## Finding the biaxial strain in the plane normal to [001] at which Sn (diamond) has the required pressure

For Sn (diamond), the biaxial strain in the plane normal to [001] that gives a pressure of 1.0 GPa, within 0.1 GPa, is sought here with r2SCAN in the unnamed plane-wave code. The accessible settings are limited to -3, -2.5, -2, -1.5, -1 and -0.5 %, and no intermediate values can be run.

A first run at -1 % yields 0.5 GPa.
Physically, stretching a crystal lowers the pressure in it. The value so far being too low, the next run uses -2.5 % and produces 1.3 GPa.
The last two runs, joined by a straight line, put the target near -1.94 %. -2 % is the closest available setting and gives 1.0 GPa.
This meets the target of 1.0 GPa within the tolerance, and no further runs are needed after three runs.